This section determines the biaxial strain in the (001) plane that brings the strain normal to the plane of ZnS (zinc blende) to -1.16 %, to within 0.20 %, using PBEsol as implemented in CP2K. Calculations are available only at the settings -2, -1, +1 and +2 %.

The first run, at -2 %, gives 2.41 %. The value so far is too high. Since a crystal that is stretched in a plane usually gets thinner across it, the next run used -1 %, which gave 1.21 %. A straight line fitted to the previous two runs crosses the target at about +1.0 %. The next calculation uses the closest available setting, +1 %, and yields -1.21 %. This is close enough to the target of -1.16 %, and the search stops.

Each run mentioned above appears in the table below, listed in the order of its calculation.

```
strain (%)  normal strain (%)
-2                       2.41
-1                       1.21
1                       -1.21
```